For BeSe (zinc blende), which strain along [110] under uniaxial stress brings the uniaxial stress to 1.281 GPa, within 0.300 GPa? Each trial is a PET-OMAD-S calculation in UPET. The available settings are -2, -1, +1 and +2 %. There are no runs at any other setting.

The first run is at -2 % and gives -2.832 GPa.

The value so far is too low. Since more stretching needs more tensile stress, the next setting to try is +1 %, on the side that this points to. It gives 1.227 GPa. That is close enough to 1.281 GPa, within the tolerance, so the search ends after two runs.